## Finding the pressure that gives Sc (hcp) a target lattice parameter a

At what pressure does the lattice parameter a of Sc (hcp) come to 3.24 Å, within 0.01 Å? To find out, we ran PBE calculations in VASP 6.6.1 at several settings. The calculations can only be carried out at 0, 1.5, 3 and 4.5 GPa, so the answer has to come from among these settings.

The first run, at 0 GPa, gives 3.32 Å.

Our current value is too high. Physics points the way here: pressure usually shortens the lattice parameters. Following that, we moved to 1.5 GPa and obtained 3.29 Å.

From a straight line through the previous two points, the target should lie at roughly 4.0 GPa. Running at the nearest setting, 4.5 GPa, gives 3.24 Å.

This lies within the tolerance of the target, so the search ends here, after three runs.